We now use VASP and LDA to find out at what biaxial strain in the (111) plane the density of Pt (fcc) comes to 22.020 g/cm³, allowing a tolerance of 0.030 g/cm³. Only the following settings are available for the runs: -1.2, 0, +1.2 and +2.4 %.

Our first calculation is at +2.4 %. The result is 21.380 g/cm³. At the moment the value is too low. It helps to recall that stretching a crystal usually lowers its density. Following this, we choose 0 %, and the result is 21.814 g/cm³. Fitting a straight line to the last two runs puts the target at about -1.1 %. Running at the nearest available setting, -1.2 %, we obtain 22.019 g/cm³. That is close enough. The answer is -1.2 %, giving 22.019 g/cm³, found in three runs.